Among 11 crystals that contain tungsten, the search is for one with a density of states near the Fermi level of 0.516 states/eV per atom within 0.020 states/eV per atom, using r2SCAN calculations in VASP 6.6.1, one candidate at a time. Before these calculations, all structures were relaxed with LDA.

The table below lists the mean atomic mass, already known, for each candidate.

| candidate | structure | mean atomic mass (u) |
|---|---|---|
| TiWSi4 | F222 | 57 |
| W2Te | P-3m1 | 165 |
| ReW3 | R-3m | 184 |
| CoWAs | P4/nmm | 106 |
| WMoO5 | Amm2 | 51 |
| WO2F | P4/mmm | 59 |
| HfNb2WN4 | P2/m | 76 |
| ZrTiW2Si4 | Pmm2 | 77 |
| W3Mo2 | C2/m | 149 |
| TaCuRh3W | R3m | 123 |
| TiWO4 | I-4m2 | 49 |

In earlier results for crystals that contain tungsten, the density of states near the Fermi level is mostly higher where the mean atomic mass is higher. This is used to choose the next candidate.

A first calculation, for TiWO4, yields a density of states near the Fermi level of 0.277 states/eV per atom.

Too low. Next comes CoWAs, whose mean atomic mass is higher, at 106 u, and its result is 0.516 states/eV per atom.

Here the search stops, since this crystal meets the target within the tolerance.